Determination of the strain along [010] under uniaxial stress at which MgSn2O5 (Cmcm) attains a specified volume per atom

The task is to find the strain along [010] under uniaxial stress at which MgSn2O5 (Cmcm) has a volume per atom of 13.231 Å³, to within 0.010 Å³. The answer is sought through MACE-MPA-0+D3(BJ) calculations in MACE 0.3.16. Only the settings -1, 0, +1 and +2 % may be used for the runs.

A first run at 0 % gives 13.153 Å³.

The search has so far produced a value that is too low. Because stretching a crystal usually gives it more volume, it proceeds to +2 %, where the result is 13.261 Å³.

Drawing a straight line through the two latest results gives roughly +1.4 %. The run is made at +1 %, the nearest available, and returns 13.206 Å³.

Between the adjacent settings +1 % and +2 % the result passes through the target of 13.231 Å³, but neither value is within the tolerance. The best available is +1 %, at 13.206 Å³. By linear interpolation the target would be reached at about +1.5 %.